Which of 9 crystals of space group R-3m has a bulk modulus of 120.56 GPa, within 7.00 GPa? We calculated the bulk modulus with MACE-MPA-0 in MACE 0.3.16, one candidate at a time.

The table below lists the mean nearest-neighbour distance of each candidate from earlier calculations.

```
candidate   mean nearest-neighbour distance (Å)
Pb7Se5S2                                 3.0718
Co3Ni2Si10                               2.3125
KSbO2                                    2.4963
LuNbC2                                   2.3036
Mo3Sb2                                   2.7286
Y3AlN4                                   2.3406
TaNb                                     2.8439
SrPbSe2                                  3.1357
Hf2Ti2C3N                                2.2238
```

Earlier results for crystals of space group R-3m show that those with a larger mean nearest-neighbour distance mostly have a lower bulk modulus. We used this to guide the choice.

The first calculation, for SrPbSe2, gives 40.56 GPa. The result falls short of the target. TaNb, with its smaller mean nearest-neighbour distance of 2.8439 Å, gives 207.00 GPa. A linear estimate places the target near a mean nearest-neighbour distance of 2.9954 Å. The closest remaining candidate is Pb7Se5S2, with 3.0718 Å, which gives 44.97 GPa. The search ends here with no result. The mean nearest-neighbour distance sought lies between 2.8439 Å and 3.0718 Å, as follows from the computed values and the search rule. None of the uncomputed candidates falls in this window. The closest result remains that of Pb7Se5S2, at 44.97 GPa, against a target of 120.56 GPa.